Among 13 crystals that contain silicon, which one has a formation energy equal to -2.784 eV/atom, to within 0.100 eV/atom? We answer this by calculating the formation energy of candidates in turn, using PBE+U in VASP 6.6.1.

The table below gives the volume per atom of each candidate, taken from earlier calculations.

```
candidate     structure  volume per atom (Å³)
MnZnSi2O6          C2/c                 12.07
CoCu2SiO4        Pmn2_1                 11.56
Gd5Si3C        P6_3/mcm                 23.10
EuRe2SiB           Cmcm                 16.82
Eu2Cu2PtSi5        Ibam                 17.46
Eu2Ru3Si3Ge2       Ibam                 17.84
Na3Gd3WSi4         P3m1                 23.23
Eu2Ni12SiP6         P-6                 12.78
MgCr2Si2O8        P-3c1                 12.59
MnAg2SiO4        Pmn2_1                 14.00
EuBe2Si2O7       Pmn2_1                 11.13
SrCr2Si2O8        P-3c1                 15.07
RbGdSiS4           P2_1                 26.97
```

In earlier results for crystals that contain silicon, those with a larger volume per atom have mostly had a higher formation energy, so we choose candidates with this in mind.

1. We begin with EuRe2SiB, and its formation energy is found to be -0.189 eV/atom.
2. To bring the value down, we move to EuBe2Si2O7, whose volume per atom of 11.13 Å³ is smaller. Its result is -3.271 eV/atom.
3. The straight line through the last pair of results reaches the target at a volume per atom of about 12.03 Å³. We therefore take MnZnSi2O6, whose volume per atom is 12.07 Å³, and find -2.723 eV/atom.

With this result we have found the crystal sought, and the search ends.